### A search among crystals that contain tungsten for a wanted band gap

Among 16 crystals that contain tungsten, which one has a band gap of 1.439 eV, within 0.070 eV? To answer this, we calculate the band gap with HSE06@PBE in GPAW, one candidate after another. The crystal structures had been relaxed beforehand with rev-vdW-DF2. Each candidate is listed with its mean atomic mass, which is known beforehand.

```
candidate   structure  mean atomic mass (u)
W2TeSe3          C2/m                122.03
WMo3Se8         P-6m2                 91.95
Au2WS4           P222                100.86
WMo3Te5S3          Pm                100.49
WMo3Te5Se3       P3m1                112.22
W3MoSe8         P-6m2                106.60
WTeSe            P3m1                130.14
W4Te7S             Pm                138.38
WMoSe4          P-3m1                 99.28
WMoO6          Pmn2_1                 46.97
WMoTe4           P3m1                131.70
WSe2              R3m                113.93
WMoO4           P-3m1                 57.30
WMo3Te6Se2         Pm                116.27
WMoTe3Se           Pm                123.59
WMoO6              Pm                 46.97
```

Among crystals that contain tungsten, a higher mean atomic mass mostly goes with a smaller band gap. We use this to guide the search.

A first calculation, for W2TeSe3, gives a band gap of 1.261 eV. Too low. We move to a lower mean atomic mass and select WSe2, with 113.93 u. There the value is 1.412 eV. The result matches the target of 1.439 eV. This crystal is the one sought.